To find the pressure at which the lattice parameter c of LaIr3 (R-3m) comes to 26.333 Å (within 0.030 Å), I ran PET-OMat-S calculations in UPET. Settings other than 0, 4, 8, 12 and 16 GPa could not be run, so only those values are covered.

At 0 GPa, the first calculation comes out at 26.670 Å. Here the physics helps: pressure usually shortens the lattice parameters. With the current value too high, the search moves to 4 GPa, giving 26.493 Å.

From a linear estimate through the last two runs, the target should be near 7.6 GPa. The closest available setting, 8 GPa, gives 26.336 Å. Close enough: the result is within tolerance, and three runs were needed in total.

For reference, this table lists every run from the steps above, in order.

| pressure (GPa) | c (Å) |
|---|---|
| 0 | 26.670 |
| 4 | 26.493 |
| 8 | 26.336 |